This section seeks the biaxial strain in the (001) plane for which ZrHf4C5 (I4/mmm) attains a density of 11.207 g/cm³, allowing a deviation of 0.030 g/cm³. The density is calculated with PBE using VASP 6.6.1. Runs were possible at -1.5, -0.75, 0, +0.75 and +1.5 % only, and the discussion below is confined to these settings.

At 0 %, the initial calculation yields a value of 11.360 g/cm³.

At +1.5 %, the calculation gives 11.091 g/cm³. This setting was selected because the preceding value was too high and because stretching a crystal usually lowers its density.

From the last two runs, a linear estimate gives about +0.85 %. Of the available settings, +0.75 % lies closest, and it yields 11.225 g/cm³.

This is sufficiently close to the target value of 11.207 g/cm³, and the search ends here.